### Searching crystals of three elements for a target minimum direct gap

The aim is to find a crystal among 15 crystals of three elements whose minimum direct gap is 1.77 eV, accurate to 0.10 eV. Candidates are run one at a time with rev-vdW-DF2 in VASP 6.6.1.

The table below lists the volume per atom for each candidate, taken from earlier calculations.

| candidate | structure | volume per atom (Å³) |
|---|---|---|
| B2PN | Amm2 | 12.2 |
| Sb2TeSe2 | R-3m | 28.8 |
| PbZrO3 | Amm2 | 14.7 |
| Ca2MgSe3 | Immm | 24.1 |
| MgSnSe2 | P4mm | 27.3 |
| SrClF | P4/nmm | 19.7 |
| Sn6SeS5 | Amm2 | 24.6 |
| LiSbO2 | P4mm | 14.6 |
| SnPbTe2 | Amm2 | 32.9 |
| CdGeO2 | P4/nmm | 14.8 |
| Ga2TeSe | P6_3mc | 27.9 |
| HfSeS | Pm | 23.4 |
| Pb8SeS7 | Fmm2 | 26.3 |
| Mo4TeSe7 | Cm | 21.1 |
| MgSnO2 | Pmm2 | 17.1 |

Earlier results for crystals of three elements show that those with a larger volume per atom mostly have a smaller minimum direct gap, which guides the choice.

The first candidate is Pb8SeS7, and its minimum direct gap comes out as 1.03 eV.

The result is too low. Choosing a smaller volume per atom, we take HfSeS, whose volume per atom is 23.4 Å³, and get 0.42 eV.

The result for HfSeS has moved away from the target, against the rule of thumb, so the volume per atom is clearly not all that counts. The search continues. Since the value is too low, a crystal with a smaller volume per atom comes next. That is MgSnO2, at 17.1 Å³, and it yields 1.45 eV.

The last two results, taken on a straight line, reach the target at a volume per atom of approximately 15.1 Å³. The candidate closest to this value is CdGeO2 (14.8 Å³), for which the result is 1.72 eV.

This is the crystal we were looking for, so the search ends here.